**Looking through tin-doped crystals for the substitution energy we are after**

The search runs over 15 tin-doped crystals. The target substitution energy is 3.257 eV, within 0.300 eV. One candidate at a time gets a PET-OMat-S calculation in UPET. From earlier calculations, we already know the change in volume per atom of each candidate. Here they are.

| candidate | crystal structure | defect | change in volume (%) |
|---|---|---|---|
| Zr2Hf3N5 | R-3m | Sn-doped, cell of 30 atoms | 2.20 |
| KNa3Al2In2 | P-4m2 | Sn-doped, cell of 32 atoms | 0.63 |
| Al2CoAg | P4/mmm | Sn-doped, cell of 32 atoms | 2.45 |
| Al2In3P5 | R3m | Sn-doped, cell of 30 atoms | 1.86 |
| MgSiO3 | R32 | Sn-doped, cell of 40 atoms | 3.72 |
| GaInP2 | Pm | Sn-doped, cell of 24 atoms | 3.06 |
| Al2SbAs | P-4m2 | Sn-doped, cell of 32 atoms | 0.38 |
| Al2O3 | R-3 | Sn-doped, cell of 40 atoms | 2.65 |
| Al3AsP2 | Imm2 | Sn-doped, cell of 30 atoms | 1.33 |
| AlGa2As3 | Imm2 | Sn-doped, cell of 30 atoms | 1.90 |
| LaZnHg2 | Heusler | Sn-doped, cell of 32 atoms | 1.24 |
| Ti2Ga | P6_3/mmc | Sn-doped, cell of 36 atoms | 1.12 |
| ScAl3In2N6 | P3m1 | Sn-doped, cell of 36 atoms | -0.62 |
| Ga3SbS4 | I4/mmm | Sn-doped, cell of 32 atoms | -0.31 |
| ScInN2 | P-3m1 | Sn-doped, cell of 36 atoms | 0.15 |

Here is a rule of thumb for tin-doped crystals. When the change in volume per atom is larger, the substitution energy is mostly higher, too. Earlier results support this, and we use it to choose. The search begins with Sn-doped ScInN2. Its substitution energy is 0.138 eV. The value is below the target. Next comes a crystal with a larger change in volume per atom: Sn-doped AlGa2As3, at 1.90 %. Its result is 0.867 eV. Too low. We move to Sn-doped GaInP2, whose change in volume per atom is larger at 3.06 %. That gives 1.860 eV. We fell short. So we pick Sn-doped MgSiO3, which has a larger change in volume per atom of 3.72 %. The result is 3.316 eV. That is close enough to the target. This crystal is the one, and it took four runs to find.